One by one, 10 crystals of four elements are calculated with LDA in GPAW, with the goal of finding an effective electron mass of 1.596 mₑ within 0.060 mₑ. Structural relaxation had been carried out beforehand with PBE, and these structures were used without change. Earlier calculations provide the band gap for all of the candidates, summarised in the table that follows.

| candidate | band gap (eV) |
|---|---|
| Cs2CdClF3 (Immm) | 3.219 |
| Li2NbOF5 (P3_1) | 4.060 |
| NaLi3TiSe4 (P-43m) | 2.058 |
| MgCd2Se2S (I-4m2) | 1.009 |
| ScGa3In4N8 (Pm) | 0.478 |
| Al4Sb2AsP (Pm) | 0.674 |
| Mg4SiSnO8 (F-43m) | 2.867 |
| SiGePbN4 (Pm) | 0.458 |
| AlGaIn2S6 (R3) | 0.468 |
| LaYAl2O6 (Imm2) | 4.070 |

The choice of candidates is guided by earlier results for crystals of four elements, in which a larger band gap usually came with a larger effective electron mass.

A first calculation on ScGa3In4N8 yields 0.090 mₑ.

Being below the target, this result leads us to MgCd2Se2S, which has a larger band gap of 1.009 eV. The calculation returns 0.109 mₑ.

That falls short of the target, which points to a larger band gap. The next candidate is NaLi3TiSe4 (2.058 eV), and it yields 1.591 mₑ.

That crystal meets the target within the tolerance, so the search concludes here, having taken three runs.